**Selection of a crystal by minimum direct gap from crystals that contain zinc**

The question is which of 11 crystals that contain zinc has a minimum direct gap of 1.360 eV, within 0.040 eV. The minimum direct gap is calculated with PBE in VASP, one candidate at a time.

The formation energy of each candidate is known from earlier calculations and is listed in the following table.

```
candidate    structure  formation energy (eV/atom)
CaZnO2           P-6m2                     −2.0320
TiZnSeC            R3m                     −0.0174
MgZn5O6             Cm                     −1.6443
Zn4PTe2Br         Pmm2                     −0.4432
Zn8Se3S5          P3m1                     −0.7554
ZnGaS2Cl          P2/m                     −0.5233
MgZn3Cd2O6        C222                     −1.4704
Zn6Al3GaO12         Cm                     −1.9435
Zn6SnTe6Se          Cm                     −0.3714
ZnWO4             P2/c                     −1.9299
ZnPb3Se4          R-3m                     −0.4910
```

In earlier results for crystals that contain zinc, the minimum direct gap mostly falls as the formation energy rises, and this relation guided which candidate came next.

Starting with Zn6Al3GaO12, the calculation gives a minimum direct gap of 1.442 eV.

This is too high, so a crystal with a higher formation energy is taken next: ZnWO4, with a formation energy of −1.9299 eV/atom. It gives 2.871 eV.

With ZnWO4, the result moved away from the target despite the rule of thumb, a sign that the formation energy does not account for everything. Since the value exceeds the target, the next candidate is Zn6SnTe6Se, whose formation energy is higher at −0.3714 eV/atom. Its result is 0.570 eV.

From the last two results, a linear estimate points to a formation energy of about −0.9065 eV/atom. Among the crystals not yet calculated, Zn8Se3S5 lies nearest, at −0.7554 eV/atom, and gives 1.338 eV.

This crystal is therefore the one that was sought, and the search ended there.